## Search for the pressure that gives AlN (wurtzite) the wanted mean nearest-neighbour distance

Here the question is at what pressure the mean nearest-neighbour distance of AlN (wurtzite) comes to 1.861 Å within 0.003 Å, and it is answered by PBEsol calculations run in VASP 6.6.1. At 0, 5, 10, 15 and 20 GPa, and at no other setting, runs could be performed.

A value of 1.891 Å is obtained in the first run, at 0 GPa. Given that pressure usually brings the atoms closer together, and that the value so far is too high, the next setting is 10 GPa. It gives 1.863 Å. With this value inside the tolerance, the search is complete.